Out of 9 point defects in crystals that contain germanium, which one has a maximum gap near the Fermi level of 0.6 eV within 0.1 eV? Candidates are calculated one at a time with HSE06 in the unnamed plane-wave code to answer this.

The candidates and their distances to the site's neighbours, as obtained in earlier calculations, are as follows:

| candidate | crystal structure | defect | mean distance to neighbours (Å) |
|---|---|---|---|
| ZnGeAs2 | I-42d | Pb-doped, cell of 40 atoms | 2.663 |
| ZnGeP2 | I-42d | Se-doped, cell of 32 atoms | 2.521 |
| GeO2 | P3_121 | 11.1% Ni | 1.777 |
| GeN2 | Pa-3 | 12.5% F | 2.072 |
| Si6Ge3Sn | Imm2 | As-doped, cell of 30 atoms | 2.457 |
| GeTe | R3m | Re-doped, cell of 54 atoms | 2.775 |
| BeCdGe2P4 | I-4 | Hg-doped, cell of 40 atoms | 2.496 |
| ZnGeSb2 | I-42d | Al-doped, cell of 32 atoms | 2.688 |
| Ge3N4 | P6_3/m | Cu-doped, cell of 42 atoms | 1.890 |

Since earlier results for point defects in crystals that contain germanium show that a larger distance to the site's neighbours mostly comes with a smaller maximum gap near the Fermi level, that relation is used to decide which candidate to try.

For the first candidate, Se-doped ZnGeP2, the calculated maximum gap near the Fermi level is 1.3 eV. Being too high, this calls for a candidate with a distance to the site's neighbours that is larger. Re-doped GeTe, at 2.775 Å, gives 0.5 eV. This crystal fits the requirement, so no further candidates need to be checked.